Finding the biaxial strain in the (0001) plane that gives W4MoN5 (P-6m2) the strain normal to the plane we want

At which biaxial strain in the (0001) plane does W4MoN5 (P-6m2) reach a strain normal to the plane of 1.264 %, within 0.100 %? We answer that by running PBEsol calculations in VASP. The runs are limited to -2, -1, +1 and +2 %, with nothing in between.

At +2 %, the result is −1.312 %. So far the result is too low. The physics helps here: a crystal that is stretched in a plane usually gets thinner across it. Following that, we pick +1 %, which comes out at −0.733 %. The linear estimate from the last two runs puts the target at about −2.4 %. At −2 %, the nearest option, we get 1.325 %. So we're within the tolerance, and that ends the search.

All the runs we just went through are collected below, in the order they were made.

| strain (%) | normal strain (%) |
|---|---|
| 2 | −1.312 |
| 1 | −0.733 |
| −2 | 1.325 |